# Effective hole mass among crystals of space group P6_3mc

Which of 11 crystals of space group P6_3mc has an effective hole mass of 0.389 mₑ, within 0.030 mₑ? Candidates are calculated one by one with PBE in the unnamed plane-wave code. Minimum direct gap of the candidates, from earlier calculations:

| candidate | minimum direct gap (eV) |
|---|---|
| HfSiC2 | 1.1 |
| ZnS | 2.0 |
| ZrSiC2 | 0.7 |
| CdS | 1.1 |
| ZnSe | 1.2 |
| ZnTe | 1.1 |
| SiSnC2 | 2.1 |
| Li6MgO4 | 4.3 |
| ScGa2N3 | 2.1 |
| NaSnP | 1.0 |
| La4MgS6O | 2.8 |

Among crystals of space group P6_3mc, earlier results link a larger minimum direct gap to a larger effective hole mass in most cases. The search uses this to pick the next candidate.

Run 1, ZnTe: 0.189 mₑ. The result is below target, so ZnS, with a larger minimum direct gap of 2.0 eV, is next. It gives 0.396 mₑ. The result is close enough to 0.389 mₑ, so this crystal is the one. Search finished.